Dependence of the density of states near the Fermi level of ZrW2Mo (P2/m) on pressure

Calculations with PBE in VASP 6.6.1 are used to locate the pressure at which the density of states near the Fermi level of ZrW2Mo (P2/m) equals 0.73 states/eV per atom to within 0.01 states/eV per atom. Runs are available only at 0, 5, 10 and 20 GPa.

The search starts at 0 GPa, where the value is 0.79 states/eV per atom. With the first run at an end of the range and its result too high, the remaining candidates lie on one side. 5 GPa is run next and gives 0.76 states/eV per atom. A straight line through the last two runs reaches the target at about 10.0 GPa. The nearest available setting, 10 GPa, gives 0.73 states/eV per atom. This meets the target of 0.73 states/eV per atom within the allowed deviation. No further runs are needed.